Finding the thickness of a film with (10-10) faces that gives MgS (wurtzite) a chosen mean nearest-neighbour distance

Using MACE with MACE-MPA-0, we search for the thickness of a film with (10-10) faces at which MgS (wurtzite) reaches a mean nearest-neighbour distance of 2.370 Å, within 0.002 Å. Calculations are available only at the following settings: 3.5, 7, 10.5 and 13.9 Å.

At 13.9 Å, the first calculation gives 2.418 Å. Since the first run already sat at one end of the range of settings and its value was too high, the remaining candidates all lie on one side of it. Of these, 7 Å comes next, and it gives 2.381 Å. The change was in the right direction but not large enough. So we move further, to 3.5 Å, which gives 2.369 Å. With this, the target of 2.370 Å is met within the tolerance, and the search is complete.